### Required strain along [010] under uniaxial stress for a target density in MgGe2SnSb4 (Cm)

This memo tracks a search on MgGe2SnSb4 (Cm). The strain along [010] under uniaxial stress is varied until the density is 6.188 g/cm³ within 0.010 g/cm³. All runs use r2SCAN in VASP 6.6.1. Results can be obtained only for -3, -1.5, 0, +1.5 and +3 %.

First run, at 0 %: 6.049 g/cm³. It is known that stretching a crystal usually lowers its density. The value is too low, so -1.5 % is the next setting. It gives 6.115 g/cm³. By a straight line through the last two results, the target lies at about -3.2 %. Closest setting: -3 %. It gives 6.181 g/cm³. The result is close enough to 6.188 g/cm³. The search ends here, after three runs.